Which of 13 films that contain zirconium reaches an electron affinity of 5.55 eV, within 0.08 eV? We answer by computing candidates in turn with LDA in CP2K. We used structures relaxed previously with PBEsol.

The following table lists the band gap of every candidate from earlier calculations.

| candidate | crystal structure | film | band gap (eV) |
|---|---|---|---|
| ZrO2(100) | Pca2_1 | 5.3 Å | 3.6 |
| ZrTiPb2O6(010) | Amm2 | 16.0 Å | 2.3 |
| ZrGe2O6(10-11) | – | 12 Å, O at the surface | 3.0 |
| Zr2Ge4SeO11(10-11) | – | 12 Å, Se at the surface | 2.1 |
| ZrSiC2(11-20) | R3m | 8.2 Å | 0.7 |
| ZrGeTe4(110) | Cmc2_1 | 11.5 Å | 0.5 |
| ZrInAgTe3(010) | P2_1/m | 8.2 Å | 0.7 |
| Zr3Se2O4(100) | – | 8 Å, Se at the surface | 0.5 |
| ZrTiO4(010) | Pc | 9.9 Å | 3.5 |
| ZrSO(001) | P2_13 | 5.7 Å | 2.2 |
| ZrSe2(100) | P2_1/c | 19.2 Å | 0.2 |
| CaZrS3(010) | Pnma | 3.7 Å | 2.0 |
| Zr3S2O4(100) | – | 8 Å, S at the surface | 1.2 |

Among films that contain zirconium, those with a larger band gap mostly have a smaller electron affinity, according to earlier results. The search uses this trend.

ZrSiC2(11-20) is calculated first. The result is 3.26 eV. The result is too low. We therefore pick a crystal with a smaller band gap: ZrSe2(100), at 0.2 eV. It gives 5.52 eV. With this result inside the tolerance, the search identifies this crystal and stops.